## Which biaxial strain in the (0001) plane gives GaS (P-6m2) the wanted band gap

We search for the biaxial strain in the (0001) plane that brings the band gap of GaS (P-6m2) to 1.01 eV, with a tolerance of 0.04 eV. Each run uses LDA in FLEUR. Before the calculations, each structure was relaxed using PBE+D3(BJ). Only the settings -1.5, 0, +1.5 and +3 % are available for runs.

We start at 0 % and obtain 1.37 eV. Too high, but a single point does not tell the direction. The second run, at +3 %, gives 0.68 eV.

The linear estimate from the last two runs is about +1.6 %. We use the closest setting, +1.5 %, and get 1.01 eV. The deviation from the target of 1.01 eV is within the tolerance, so no further runs are needed.